Target: a surface energy of 0.63 J/m² for Ti (hcp), to within 0.01 J/m². Variable: thickness of a film with (10-10) faces. Calculations: CHGNet 0.3.0, the chgnet package. Calculations are available only at 5, 10.1, 15.1 and 20.1 Å.

An initial calculation at 20.1 Å gives 0.68 J/m². The value from the first run, taken at the outermost setting, was too high. This left one side of the range open, and 15.1 Å was tried next, with the result 0.67 J/m². The last step went in the right direction but not far enough. The next run, at 10.1 Å, gives 0.63 J/m². This meets the target within the tolerance. No further runs were made.